How the share of In replaced by Al sets the volume per atom of InSb (zinc blende)

Here we want to know what share of In replaced by Al brings the volume per atom of InSb (zinc blende) to 32.3 Å³, within a tolerance of 0.3 Å³. Each step is a calculation with r2SCAN using VASP 6.6.1. In this tutorial, the only settings we can run are 0, 25, 50, 75 and 100 %.

As a first run, we take 0 %. This gives 35.3 Å³. The first run already used a setting at the end of the range, and its value came out too high. That leaves only the settings on one side of it, so the next run uses 50 %. It gives 32.2 Å³.

This result is close enough to the target of 32.3 Å³, and the search stops here after two runs. An interpolation between the runs suggests that exactly 32.3 Å³ lies at about 48.4 %.